At which biaxial strain in the (100) plane does the maximum zone-centre phonon frequency without LO shift of TaInO4 (Cmmm) reach 757 cm⁻¹, within 2 cm⁻¹? Calculations with PBE in VASP answer this. We are restricted to runs at -2, -1, 0, +1 and +2 %.

The first run, at 0 %, gives 771 cm⁻¹. The first result exceeds the target. A second point is needed to see the direction, so we calculate at -1 % and get 781 cm⁻¹. A straight line through the last two runs reaches the target at about +1.4 %. The nearest available setting is +1 %, which gives 763 cm⁻¹. A linear estimate based on the last two runs gives about +1.7 %. Running at the nearest setting, +2 %, yields 756 cm⁻¹. The result at +2 %, 756 cm⁻¹, lies close enough to 757 cm⁻¹. The search ends here.